Find the biaxial strain in the (001) plane for which the band gap of GaAl3N4 (P-43m) is 3.31 eV, to within 0.01 eV. The band gap comes from PBE calculations in FLEUR. Before these calculations, the structures had been relaxed with PBEsol. The available settings are -3, -2, -1 and 0 %. There are no runs at any other setting.

The first run is at -3 % and gives 3.25 eV.
We started at one end of the settings and landed too low. So the search continues on the only side left, with -2 %, giving 3.31 eV.
This lies within the tolerance of the target, and the search is done.